We looked for a crystal with an ionisation energy of 5.65 eV, give or take 0.10 eV, among 16 films with (100) faces. Candidates were calculated one by one with PBEsol in the unnamed plane-wave code.

Here is the band gap for each candidate, taken from earlier calculations.

```
candidate,crystal structure,film,band gap (eV)
TaBO4(100),I4_1/amd,9.3 Å,3.0
Zn2GaNO2(100),Cmc2_1,4.8 Å,1.7
Li2VAlO4(100),Pmmn,8.1 Å,0.2
Al2GaInN4(100),I-4,4.6 Å,0.8
LaTaO4(100),I-4m2,4.0 Å,4.1
ZnCd4Te4Se(100),I-4m2,6.7 Å,1.3
Zn4BeTe2Se3(100),Imm2,6.1 Å,1.3
YNbO4(100),P2_1,10.2 Å,2.8
BeAg2SnS4(100),I-4,14.1 Å,1.2
AlGa4Bi5(100),Imm2,9.0 Å,0.2
Li3SbO4(100),I4/mmm,8.3 Å,2.1
GaInS2(100),Pmn2_1,3.8 Å,1.2
AlIn4As3P2(100),I-4m2,4.2 Å,1.6
ZnHgSe2(100),Pna2_1,7.2 Å,1.1
SrCaO4(100),I422,4.9 Å,2.4
HfTiO4(100),C2/m,18.1 Å,3.4
```

The choice is guided by earlier results for films with (100) faces, where the ionisation energy is mostly higher when the band gap is larger.

1. A first calculation for Li3SbO4(100) gives an ionisation energy of 6.01 eV.
2. Too high. We move to a smaller band gap and try Zn2GaNO2(100) (1.7 eV), which gives 5.55 eV.

That fits, so the search stops with this crystal.